Which of 12 crystals that contain oxygen has a density of 7.07 g/cm³, within 0.20 g/cm³? The density is calculated with r2SCAN in GPAW, one candidate at a time.

Candidates listed with their known mean atomic mass:

```
candidate         structure  mean atomic mass (u)
RhAgO2                 R-3m                 60.69
NaSc2FeO6               R-3                 26.47
AlAgO2               Pna2_1                 41.71
Ba3SnO4              I4/mmm                 74.34
SrTiO3                 Amm2                 36.70
ZrHf2O6               P-3m1                 60.47
La2Ti2O7              Fd-3m                 44.14
OsO2                 rutile                 74.08
BaTi2PbO6            P4/mmm                 53.63
SrCaZr2O6            P4/mmm                 40.61
Li2ScRhO4             P-3m1                 28.22
CdTiO3     cubic perovskite                 41.65
```

Earlier results for crystals that contain oxygen show that those with a higher mean atomic mass mostly have a higher density. This trend guides the choice of candidates, and it applies only to crystals that contain oxygen. The first candidate is SrTiO3, with a density of 5.08 g/cm³. The result falls short of the target. Next is BaTi2PbO6, whose mean atomic mass is higher at 53.63 u, and it gives 7.10 g/cm³. The value lies within the tolerance, so this crystal is the answer to the search.